Pressure as a means of setting the minimum direct gap of GeO2 (rutile)

At which pressure does the minimum direct gap of GeO2 (rutile) reach 4.0 eV, within 0.1 eV? This was determined by G0W0@PBE calculations in VASP 6.6.1. Before these calculations, all structures were relaxed with PBEsol. The available settings are limited to 0, 2, 4 and 8 GPa.

Starting at 2 GPa, the calculation returns 3.6 eV. As the value falls short of the target and the direction is not yet known, the next run is placed at 4 GPa. It gives 3.8 eV. The last step went in the right direction but not far enough, so the next run is at 8 GPa, which gives 4.0 eV. This agrees with the target of 4.0 eV within the tolerance, and the search ends after three runs.